Which of these 12 crystals that contain tin has a volume per atom of 11.135 Å³, to within 0.500 Å³? We find out by calculating candidates one after another with LAK in VASP.

Each candidate's mean atomic mass is known beforehand and is listed here.

```
candidate	structure	mean atomic mass (u)
Ba2TiSnO6	Pmm2	54
Ba2RuSnO6	P4/mmm	59
TiSn	NiAs type	83
SnC	wurtzite	65
HfGe2SnO8	Cmm2	48
GeSn	I-4m2	96
HfSnO4	I4_1/amd	60
Si4Ge3Sn3	Imm2	69
BaSn2PbO6	Pmm2	68
Sc2SnPbO6	Pmm2	51
ZnSnP2	P-4m2	62
Cs2SnCl6	Fm-3m	66
```

Among crystals that contain tin, those with a higher mean atomic mass mostly have a larger volume per atom as well, judging by earlier results. That shapes which candidate we try.

The first candidate is GeSn, and its volume per atom comes out at 24.695 Å³. That is too high, so we move to a crystal with a lower mean atomic mass: BaSn2PbO6, at 68 u. It gives 14.216 Å³. The straight line through the two most recent results hits the target at about 60 u in mean atomic mass. Nearest remaining is HfSnO4, at 60 u, giving 13.094 Å³. Too high. Next is Ba2TiSnO6, whose mean atomic mass is lower at 54 u, and it gives 13.915 Å³. Ba2TiSnO6 moved us further from the target, contrary to the rule of thumb. So mean atomic mass alone does not decide it, and we continue. Since the value is too high, we try HfGe2SnO8, which has a lower mean atomic mass of 48 u. Result: 10.990 Å³. This is the crystal we were looking for, so the search stops after five runs.